### Finding the biaxial strain in its plane that sets the electron affinity of Bi2Sb4Te6Se3 (single layer)

The target is an electron affinity of 4.537 eV for Bi2Sb4Te6Se3 (single layer), with a tolerance of 0.030 eV. The biaxial strain in its plane is varied, and each setting is calculated with HSE06 in VASP. These calculations start from structures relaxed with a different method, PBE. Only the values 0, +1, +2 and +4 % can be sampled in the calculations.

At 0 %, the first run gives 4.370 eV.

Run one used the outermost setting, and the value came out too low. The remaining settings are all on one side. The search moved to +1 %. This run gave 4.534 eV. This is within the tolerance of the target. The search ends here.